We look for the pressure at which Ga2In2Te3Se (Pmm2) has a density of 6.28 g/cm³. A deviation of up to 0.03 g/cm³ is accepted. The calculations use MACE-MPA-0 in MACE. Runs can be carried out at 0, 1.5, 3 and 4.5 GPa and at no other settings.

The first setting tried is 3 GPa. The calculation gives 6.67 g/cm³.

At this point the value is too high. The relevant fact is that pressure raises the density. This points to 1.5 GPa as the next setting. The run gives 6.49 g/cm³.

Drawing a straight line through the last two results gives about -0.3 GPa for the target. The nearest setting available is 0 GPa. It yields 6.29 g/cm³.

This value is close enough to 6.28 g/cm³. The search ends after three runs.